## The volume per atom of crystals of three elements and how to select by it

Consider 13 crystals of three elements. Using SevenNet-l3i5+D3(BJ) in SevenNet 0.13.0, we calculate the volume per atom candidate by candidate until one reaches 11.4 Å³ within 0.9 Å³. For each candidate we already know the mean atomic mass, as shown in the following table.

```
candidate         structure  mean atomic mass (u)
BaSnO3     cubic perovskite                 60.81
ScAlN2                P-6m2                 24.99
CdAs2O6               P-31m                 39.81
MgCdSe2               I-42d                 73.66
CsInCl4            P4_2/nmc                 64.92
Ge3SnO8                C2/m                 38.72
In4Se3S                 R3m                 91.03
MgTiS3                 P4mm                 33.67
NbBiTe4                Imma                135.38
HfTiBr8                  P2                 86.56
Li8SnO6                 R-3                 18.01
Y3AlN4                 R-3m                 43.72
ZnCd3Se4              I-42m                 89.81
```

The search is guided by a trend seen in earlier results for crystals of three elements. In these, the ones with a higher mean atomic mass mostly have a larger volume per atom as well.

Beginning with Ge3SnO8, we find 10.2 Å³. Since the result is too low, we choose Y3AlN4, whose mean atomic mass of 43.72 u is higher. The calculation gives 12.9 Å³. We are above the target and therefore move to a lower mean atomic mass. For CdAs2O6, at 39.81 u, we find 11.3 Å³. This crystal is therefore the one we were looking for.